The exercise asked which of 12 crystals that contain niobium had a volume per atom of 11.2 Å³, within 0.2 Å³. The volume per atom was calculated with r2SCAN in GPAW 26.7.0, one candidate at a time.

The mean atomic mass of each candidate was already known and was listed in the table below.

\begin{tabular}{lr}
\hline
candidate & mean atomic mass (u) \\
\hline
Nb3Ga (Cu3Au type) & 87.11 \\
TaNbTeC (Imm2) & 103.37 \\
HfNb5N6 (R32) & 60.59 \\
TaNb3Co12 (Pmm2) & 72.93 \\
Zr2Nb4C3 (P-3m1) & 65.57 \\
YNbO4 (P2\_1) & 40.97 \\
NbMoSi2 (R-3m) & 61.26 \\
YNbSi2O8 (I-4m2) & 30.50 \\
TiNbC2 (R-3m) & 41.20 \\
Ti4NbW2MoSi8 (Amm2) & 60.79 \\
RbNbN2 (R-3m) & 51.60 \\
Hf3Nb3C4 (P3m1) & 86.22 \\
\hline
\end{tabular}

For crystals that contain niobium, earlier results indicated that a higher mean atomic mass mostly went with a larger volume per atom. We used this to choose among the candidates.

We began with TaNb3Co12 and obtained 11.7 Å³.

Being too high, the result led to the choice of Zr2Nb4C3, a crystal with a lower mean atomic mass of 65.57 u, which yielded 15.0 Å³.

For Zr2Nb4C3, the result went the wrong way despite the rule of thumb. Clearly mean atomic mass was not all that mattered, and the search continued. Since the last result was too high, a candidate with a lower mean atomic mass was taken. For YNbSi2O8 (30.50 u), 11.1 Å³ was obtained.

The result was within the tolerance of the target, which identified this crystal as the one sought.